In this part I wanted to find out at which biaxial strain in the (0001) plane the elastic constant C33 of SiSn (P-6m2) reaches 143.6 GPa, within 0.3 GPa. To answer this I ran calculations with PBEsol in Quantum ESPRESSO. I could only run the calculations at -2.4, -1.6, -0.8 and 0 %.

For a starting point I chose 0 %. This gave 138.3 GPa. I began with the extreme setting, but the value it gave was too low. All remaining settings lay on one side of it. With -0.8 % I obtained 143.1 GPa. Since the change was in the right direction but too small, I continued to -2.4 % and got 147.0 GPa. Between -2.4 % and -0.8 % the result passes the target, so I ran -1.6 % next. This gave 143.8 GPa. The result is within the tolerance, which ended the search after four runs.

All of the runs from this section are summarised below in the order they were made.

| strain (%) | C33 (GPa) |
|---|---|
| 0 | 138.3 |
| -0.8 | 143.1 |
| -2.4 | 147.0 |
| -1.6 | 143.8 |